Which of 14 oxygen vacancies has a defect formation energy of 5.620 eV, to within 0.100 eV? To answer this, the defect formation energy is calculated candidate by candidate with PBE, using VASP.

The table below gives, for each candidate, the maximum shift of a host atom obtained in earlier calculations.

| candidate | crystal structure | defect | max. shift of a host atom (Å) |
|---|---|---|---|
| Nb2O5 | C2/c | O vacancy (next to 3 Nb), cell of 27 atoms | 0.2 |
| Mg2Zn3CdO6 | P3m1 | O vacancy (site 4 of 6), cell of 35 atoms | 0.3 |
| Li4TiO4 | Cmcm | O vacancy (site 2 of 2), cell of 35 atoms | 0.2 |
| Zr2SiGeO8 | Cmm2 | O vacancy (site 4 of 4), cell of 23 atoms | 0.7 |
| KCoO2 | I-42d | O vacancy, cell of 31 atoms | 0.5 |
| Lu2TaNbSi4O16 | P-4m2 | O vacancy (site 2 of 4), cell of 23 atoms | 0.3 |
| ZnCdO2 | P3m1 | O vacancy (next to 4 Zn), cell of 31 atoms | 0.3 |
| Li6BrClO2 | P4/mmm | O vacancy, cell of 29 atoms | 0.1 |
| Ba2TiPbO6 | Fm-3m | O vacancy, cell of 29 atoms | 0.5 |
| Si2GeO6 | C2 | O vacancy (site 2 of 3), cell of 35 atoms | 0.6 |
| WMoO6 | P4mm | O vacancy (next to 1 W), −1.5% biaxial strain in the (001) plane, cell of 31 atoms | 0.6 |
| GaInCdO4 | Imma | O vacancy (next to 1 Cd, 1 Ga and 2 In), cell of 27 atoms | 0.5 |
| MgCdSn2O6 | Cm | O vacancy (site 2 of 6), cell of 29 atoms | 0.8 |
| SiGe3O8 | Immm | O vacancy (site 2 of 3), cell of 35 atoms | 0.7 |

The choice of candidate follows a trend seen in earlier results for oxygen vacancies: where the maximum shift of a host atom is larger, the defect formation energy is mostly lower.

The calculation for the O vacancy in Li6BrClO2, the first candidate, yields 6.548 eV. This is too high, so the next candidate should have a larger maximum shift of a host atom. We choose the O vacancy in Mg2Zn3CdO6, whose maximum shift of a host atom is 0.3 Å, and obtain 3.780 eV. The result is below the target, so we continue with the O vacancy in Nb2O5, a candidate with a smaller maximum shift of a host atom (0.2 Å), and obtain 5.664 eV. This crystal thus meets the target within the tolerance, which concludes the search after three runs.